Which biaxial strain in the (0001) plane gives SnS2 (CdI2 type) a density of 4.273 g/cm³, allowing 0.007 g/cm³? The answer comes from calculations with PBE+D3, run in SIESTA. Runs can only be done at -1.6, -0.8, 0, +0.8 and +1.6 %. Nothing in between is available.

Starting at 0 %, the calculation returns 4.290 g/cm³.

So far the result is too high. It is known that stretching a crystal usually lowers its density. This points to +0.8 % as the next setting, and it gives 4.254 g/cm³. Neither 0 % nor +0.8 %, adjacent among the available settings, gives a result within the tolerance, although their results enclose 4.273 g/cm³. The closer of the two is 0 % with 4.290 g/cm³. A linear estimate places the crossing at about +0.38 %.